### Finding the share of Se replaced by S that gives Ga2CuPSe2 (I-4m2) a chosen mean nearest-neighbour distance

Task: find the share of Se replaced by S that brings the mean nearest-neighbour distance of Ga2CuPSe2 (I-4m2) to 2.3545 Å. The result may deviate by 0.0080 Å. We compute with r2SCAN+D3(BJ)-ATM in the unnamed code. Only the following settings can be computed: 0, 25, 50, 75 and 100 %.

At 100 %, the first run yields 2.3020 Å. An extreme setting was tried first. The value there is too low. Only one direction is left open. Setting 75 % is run next. It yields 2.3109 Å. The step helped, but not enough. We continue to 25 %. This gives 2.3321 Å. The value moved toward the target but fell short of it. We go further, to 0 %. The result is 2.3699 Å. Setting 0 % and setting 25 % sit next to each other. Their results enclose 2.3545 Å. Neither is within the tolerance. We report 0 %, which gives 2.3699 Å. The target would be reached at about 10 % by linear interpolation.